## Tuning the volume per atom of MgSe (rock salt) by uniaxial strain along z

The question is which uniaxial strain along z brings the volume per atom of MgSe (rock salt) to 21.09 Å³, within 0.03 Å³. It is answered by r2SCAN calculations carried out with the unnamed code. Runs are available at 0, +0.5, +1, +1.5, +2, +2.5 and +3 % and at no intermediate or further settings.

The first calculation is done at 0 % and gives 20.48 Å³. Because stretching a crystal usually gives it more volume, a value that is too low indicates which side to search. The next setting was +1 %, and the result was 20.69 Å³. A straight line through the last two runs reaches the target at about +2.90 %. The nearest available setting is +3 %, which gives 21.10 Å³. This is within the tolerance, so the search ends after three runs.